Using VASP with LAK, we search for the biaxial strain in the (0001) plane at which the density of LaYAl2O6 (R32) equals 5.881 g/cm³, allowing 0.007 g/cm³. Runs can be performed at -1.5, -1, -0.5 and 0 %, but not at any intermediate setting.

The first calculation, at 0 %, yields 5.833 g/cm³. Because stretching a crystal usually lowers its density, a value that is too low points toward −1 %. That run gives 5.924 g/cm³. Fitting a straight line to the last two runs gives about −0.53 %. Running at −0.5 %, the nearest setting, yields 5.878 g/cm³. This is within the tolerance, so the search ends here after three runs.

Below is a summary of every run so far, listed in the order they were done.

\begin{tabular}{lr}
\hline
strain (\%) & density (g/cm³) \\
\hline
0 & 5.833 \\
-1 & 5.924 \\
-0.5 & 5.878 \\
\hline
\end{tabular}